Adjusting the biaxial strain in the (001) plane until Si2GeSnO8 (Imm2) has the wanted strain normal to the plane

For Si2GeSnO8 (Imm2), I look for the biaxial strain in the (001) plane at which the strain normal to the plane comes to −1.3 %, within 0.2 %, using rigid-ion Morse in LAMMPS. I can run the calculations at -2, -1, +1 and +2 % and at no other settings.

The first result, at +1 %, is −0.7 %.

At this point the result is too high, and a crystal that is stretched in a plane usually gets thinner across it. That points to +2 %, and the run there gives −1.2 %. That is within the tolerance, and the search stops here.